**Screening crystals of space group I-42m that contain sulfur for a chosen density**

We have 10 crystals of space group I-42m that contain sulfur, and we want the one whose density comes to 3.897 g/cm³, give or take 0.100 g/cm³. Each candidate gets its own PET-MAD-S 1.6 calculation in UPET 0.3.1.

For every candidate we already know the mean atomic mass, listed below.

```
candidate  mean atomic mass (u)
CdAu2SiS4                  82.8
NaCu2SbS4                  50.0
HfZnAu2S4                  95.8
Li2CdSiS4                  35.3
Zn2AlCuS4                  43.7
Na2SrSiS4                  36.2
Zn2GaCuS4                  49.0
ZnAu2SiS4                  77.0
Zn2InCuS4                  54.7
Cu2HgSnS4                  71.8
```

For crystals of space group I-42m that contain sulfur, earlier results suggest that a higher mean atomic mass mostly goes with a higher density. That tells us which candidate to try. We start with Zn2InCuS4, and its density comes out as 4.450 g/cm³. The result exceeds the target. The next choice, NaCu2SbS4, has a lower mean atomic mass of 50.0 u and gives 3.837 g/cm³. That matches the target of 3.897 g/cm³, and we can stop after two runs.